Adjusting biaxial strain in the (0001) plane to obtain a given mean nearest-neighbour distance for K2BrCl (R-3m)

Calculations with PBEsol, run in GPAW, are used to locate the biaxial strain in the (0001) plane at which the mean nearest-neighbour distance of K2BrCl (R-3m) comes to 3.1780 Å, with a tolerance of 0.0010 Å. Calculations are available at 0, +0.75, +1.5 and +2.25 % and at no other settings.

We begin at +0.75 %, where the calculation yields 3.1699 Å.

So far the result is too low. It is known that stretching a crystal usually moves its atoms apart, and this points the search toward +1.5 %. The value there is 3.1775 Å.

This lies within the tolerance of the target, and the search ends after two runs.